### Target density for YScGa4N6 (Cm) and the biaxial strain in the (100) plane that gets there

This search looks for the biaxial strain in the (100) plane giving YScGa4N6 (Cm) a density of 5.338 g/cm³, with a tolerance of 0.008 g/cm³. Each run is a PBEsol calculation in VASP 6.6.1. Runs can only be done at -1.6, -0.8, 0, +0.8 and +1.6 %. Nothing in between is available.

First run at 0 %: 5.426 g/cm³. +1.6 % was chosen next because stretching a crystal usually lowers its density and the last value was too high. It comes out at 5.343 g/cm³. That is within the tolerance of the target, so the search stops here after two runs.